### Finding a target density of states near the Fermi level among crystals of space group Cmmm that contain germanium

Using PBEsol in GPAW 26.7.0, the density of states near the Fermi level was calculated for one candidate at a time, to find which of 14 crystals of space group Cmmm that contain germanium reaches 0.825 states/eV per atom, within 0.020 states/eV per atom.

For reference, here is the mean nearest-neighbour distance of every candidate, taken from previous calculations.

| candidate | mean nearest-neighbour distance (Å) |
|---|---|
| AlGe | 2.8228 |
| CaGe2 | 2.6639 |
| V2GeO | 2.1260 |
| WGeO4 | 1.9131 |
| Ni3PtGe4 | 2.5735 |
| TiVGe2 | 2.5414 |
| NbWSi2Ge2 | 2.6679 |
| ZrTi2Si2Ge | 2.6144 |
| TaWSi2Ge2 | 2.6687 |
| TaWGe4 | 2.7144 |
| WMoSi2Ge2 | 2.6257 |
| Co3Si2Ge | 2.3844 |
| Hf3TiGe4 | 2.6343 |
| Zr4Cu4HgGe | 2.6055 |

Among crystals of space group Cmmm that contain germanium, a larger mean nearest-neighbour distance has mostly gone with a lower density of states near the Fermi level in earlier results, and the search uses this.

A first calculation for ZrTi2Si2Ge yields a density of states near the Fermi level of 0.548 states/eV per atom. Too low, so we looked for a smaller mean nearest-neighbour distance. The choice is Co3Si2Ge, whose mean nearest-neighbour distance is 2.3844 Å, and the result is 0.837 states/eV per atom. So this is the crystal we were after, and no further candidates need checking.